Pressure as a means of setting the lattice parameter a of Ga2Au (antifluorite)

This study seeks the pressure that brings the lattice parameter a of Ga2Au (antifluorite) to 5.9208 Å, within 0.0090 Å, by means of r2SCAN calculations with the unnamed plane-wave code. Calculations could be carried out only at 0, 2.5, 5 and 10 GPa.

At 2.5 GPa, the first result is 6.0462 Å. The current value is too high. As pressure usually shortens the lattice parameters, the appropriate next setting is 10 GPa, for which the calculation returned 5.9198 Å. This falls within the tolerance, and the search is accordingly concluded.